## Tuning the strain normal to the plane of TiPtGe (half-Heusler) by varying the biaxial strain in the (111) plane

Runs with r2SCAN in the unnamed code are to find the biaxial strain in the (111) plane at which the strain normal to the plane of TiPtGe (half-Heusler) is −0.32 %, within 0.08 %. The settings are limited to -1, -0.5, +0.5 and +1 %.

Beginning at −0.5 %: 0.38 %. So far the value is too high. It is known that a crystal that is stretched in a plane usually gets thinner across it, so the next run uses +0.5 % and gives −0.37 %. This is within tolerance, and the search ends after two runs. Interpolated between the runs, the setting for exactly −0.32 % is about +0.433 %.